Adjusting pressure to reach a target volume per atom in AlFe (CsCl type)

This search looks for the pressure that brings the volume per atom of AlFe (CsCl type) to 11.63 Å³ within 0.06 Å³. All runs use PBE in the unnamed plane-wave code. At present, the calculations can be carried out at -2, -1, 0, 1.8, 4.2, 9, 18, 30, 45 and 60 GPa only.

A first run at 0 GPa comes out at 11.88 Å³.

So far the result is too high. It is known that pressure lowers the volume per atom. Following this, the search moves to 4.2 GPa and obtains 11.61 Å³.

This meets the target: at 4.2 GPa the value is 11.61 Å³, after two runs.

For exactly 11.63 Å³, the interpolated setting is about 3.89 GPa.